The aim is to find the pressure at which the lattice parameter c of CdCu4HgSn2Te8 (Amm2) reaches 11.799 Å, within 0.020 Å. Calculations with PBEsol in VASP are used to answer this. Calculations are available only at 0, 2, 4 and 8 GPa, so the question can be answered only for these settings.

A first calculation is made at 0 GPa and gives 12.268 Å. As the result is too high and pressure usually shortens the lattice parameters, the search moves to 4 GPa. That run gives 12.000 Å.

According to a linear estimate from the last two runs, the target lies at about 7.0 GPa. A run at the nearest available setting, 8 GPa, gives 11.801 Å. With this value inside the tolerance, no further runs are needed.